We want to find, among 14 crystals of space group Cc, one with a minimum direct gap of 0.8 eV (within 0.1 eV). Each candidate is calculated in turn using PBEsol in Quantum ESPRESSO 7.5. For each candidate we already have the formation energy from earlier calculations:

```json
[
  {"candidate": "Li2GeS3", "formation energy (eV/atom)": -0.9157},
  {"candidate": "Cu2GeS3", "formation energy (eV/atom)": -0.3710},
  {"candidate": "Si3Ge3N8", "formation energy (eV/atom)": -0.7064},
  {"candidate": "AlGaSbN3", "formation energy (eV/atom)": -0.4357},
  {"candidate": "Al2GaSb3", "formation energy (eV/atom)": -0.1209},
  {"candidate": "ScAlGaN3", "formation energy (eV/atom)": -1.2654},
  {"candidate": "Ga3AsP2", "formation energy (eV/atom)": -0.3739},
  {"candidate": "SrGa2O4", "formation energy (eV/atom)": -2.2765},
  {"candidate": "MgZn2O3", "formation energy (eV/atom)": -1.8658},
  {"candidate": "Ga3As2P", "formation energy (eV/atom)": -0.3407},
  {"candidate": "GaAuO3", "formation energy (eV/atom)": -0.8791},
  {"candidate": "GaAgTeSe", "formation energy (eV/atom)": -0.3018},
  {"candidate": "GaBTeO2", "formation energy (eV/atom)": -1.1833},
  {"candidate": "Si2GeN4", "formation energy (eV/atom)": -0.8221}
]
```

Earlier results for crystals of space group Cc suggest that a higher formation energy usually goes with a smaller minimum direct gap, and we use that to guide the choice.

Starting with AlGaSbN3, the calculated minimum direct gap is 1.8 eV. This is too high. Going to a higher formation energy leads to Al2GaSb3, at −0.1209 eV/atom, which gives 0.9 eV. This crystal matches the target within tolerance, which ends the search.